To find which of 12 crystals with the half-Heusler structure that contain germanium reaches a minimum direct gap of 0.4 eV (within 0.1 eV), I ran r2SCAN in VASP 6.6.1 on one candidate after another. Earlier calculations give the mean nearest-neighbour distance of each candidate, listed in the table below.

```
candidate	mean nearest-neighbour distance (Å)
LiAlGe	2.58
HfPdGe	2.64
TiPtGe	2.58
NaAlGe	2.73
TiPdGe	2.56
TaIrGe	2.59
HfPtGe	2.65
ZrPtGe	2.67
CaMgGe	2.93
ScAuGe	2.70
BaSrGe	3.40
BaMgGe	3.18
```

Earlier results for crystals with the half-Heusler structure that contain germanium suggest that the minimum direct gap is mostly smaller when the mean nearest-neighbour distance is larger. That guided my choice.

I started with CaMgGe, which gives 1.5 eV. This is too high, so a crystal with a larger mean nearest-neighbour distance is next: BaSrGe, with 3.40 Å. It gives 0.4 eV. This is the one, and the search ends here.